### Search among crystals that contain oxygen for a given maximum zone-centre phonon frequency without LO shift

We screen 13 crystals that contain oxygen for a maximum zone-centre phonon frequency without LO shift of 1073.5 cm⁻¹, within 10.0 cm⁻¹, calculating one candidate after another with PBE in VASP. The mean nearest-neighbour distance of each candidate is known from earlier calculations:

```
candidate           mean nearest-neighbour distance (Å)
TiSiN2O (Cc)                                       1.72
Li2TaAsO6 (R-3)                                    1.90
Hf2TiO6 (Immm)                                     2.14
Li8Te3O (Pm-3m)                                    2.43
Lu2Si2O7 (C2/m)                                    1.74
LiMg6GaO8 (P4/mmm)                                 2.04
GaInCu2O4 (P2/m)                                   1.92
Ba2HfPbO6 (P4/mmm)                                 2.29
TaCuO3 (Cmcm)                                      1.91
BaO2 (I4/mmm)                                      1.90
MnZnSb2O7 (C2)                                     1.96
VO2 (I4_1/amd)                                     1.92
SrTiAl2O6 (P4/mmm)                                 1.98
```

In crystals that contain oxygen, earlier results link a larger mean nearest-neighbour distance mostly to a lower maximum zone-centre phonon frequency without LO shift. This trend guides which candidate comes next.

We start with LiMg6GaO8, which gives 639.7 cm⁻¹. This is too low, so a crystal with a smaller mean nearest-neighbour distance is next: Lu2Si2O7, at 1.74 Å. It gives 1075.6 cm⁻¹. With the target of 1073.5 cm⁻¹ met within tolerance, this crystal ends the search. In total, two runs were made.